Calculations with r2SCAN, performed in VASP, are used to determine the strain along [100] under uniaxial stress at which ZrTi3N4 (Cmmm) attains a volume per atom of 10.266 Å³, to within 0.008 Å³. The set of settings at which calculations were possible is limited to 0, +1, +2 and +3 %.

A first run is made at +2 %, giving 10.373 Å³.

At this stage the result is too high. It is known that stretching a crystal usually gives it more volume, and the search therefore moves to 0 %. This setting gives 10.264 Å³.

The target is thus reached within the tolerance, and the search ends here.